SrTi2PbO6 (P4/mmm): biaxial strain in the (001) plane required for a target band gap

The biaxial strain in the (001) plane is sought at which SrTi2PbO6 (P4/mmm) has a band gap of 3.233 eV, within 0.010 eV, using calculations with HSE06 in VASP. All structures used here had previously been relaxed with r2SCAN. Calculations are available only at -3, -2, -1 and 0 %.

The first run, at -1 %, gives 3.162 eV.

Since the value is too low and one run leaves the direction open, the next run is at 0 %, giving 3.238 eV.

This falls within the tolerance, which concludes the search.